This brief seeks the pressure that brings the volume per atom of TiAlW (P-6m2) to 15.615 Å³ within 0.040 Å³, using RPBE in VASP 6.6.1. Runs can be performed only at 0, 2.5, 5 and 7.5 GPa.

First run: 15.819 Å³ at 5 GPa. With the result too high and given that pressure lowers the volume per atom, the search moves to 7.5 GPa: 15.599 Å³. The result is close enough to the target, and no further runs are needed. An exact value of 15.615 Å³ would lie at roughly 7.32 GPa, interpolated between runs.